The task is to find, among 12 crystals of three elements, one whose longitudinal speed of sound is 4.90 km/s within 0.10 km/s. Candidates are calculated one by one with PET-OMAD-S, using UPET.

Each candidate has a volume per atom known from earlier calculations. These values appear in the following table.

\begin{tabular}{lr}
\hline
candidate & volume per atom (Å³) \\
\hline
Hf2SiGe3 (C2) & 16.904 \\
HfCu4S4 (I-42m) & 17.635 \\
Si6Ge5Sn (Cm) & 22.104 \\
SiGe7Sn4 (P3m1) & 26.245 \\
TaW2Mo (Cmm2) & 16.032 \\
Pd4Te5Se3 (P3m1) & 21.968 \\
Lu2HfB6 (R-3m) & 10.310 \\
HfGeSe (P4/nmm) & 18.320 \\
Al2InPt (P-3m1) & 20.144 \\
V2WC3 (P-62c) & 9.413 \\
Ti2TaBi (P4/mmm) & 18.563 \\
Be4CdS5 (R3m) & 15.996 \\
\hline
\end{tabular}

Previous results for crystals of three elements indicate that a larger volume per atom mostly comes with a lower longitudinal speed of sound. Candidates are chosen with this in mind.

The first candidate is V2WC3, whose longitudinal speed of sound comes out at 7.80 km/s. This is too high, so a crystal with a larger volume per atom comes next: Al2InPt, with 20.144 Å³. It gives 3.92 km/s. A linear estimate from the two latest results places the target near a volume per atom of 17.434 Å³. Among the remaining candidates, HfCu4S4 (17.635 Å³) is closest, and its result is 4.74 km/s. A straight line through the last two results puts the target at a volume per atom of about 17.145 Å³. Of the crystals left, Hf2SiGe3 comes nearest, at 16.904 Å³, and gives 4.86 km/s. Since this falls within the tolerance, the search is complete and this crystal is the answer.